### The biaxial strain in the (110) plane that gives HfC (rock salt) a chosen strain normal to the plane

At which biaxial strain in the (110) plane does the strain normal to the plane of HfC (rock salt) come to 1.8 %, within 0.2 %? Calculations with MACE-MPA-0 in MACE 0.3.16 answer this. Only the settings -3, -1.5, +1.5 and +3 % are available for this search.

Starting at +1.5 %, the calculation gives -0.8 %.
The value so far is too low. Since a crystal that is stretched in a plane usually gets thinner across it, the search moves to -3 %, which gives 1.7 %.
This meets the target of 1.8 % within the tolerance, so no further run follows.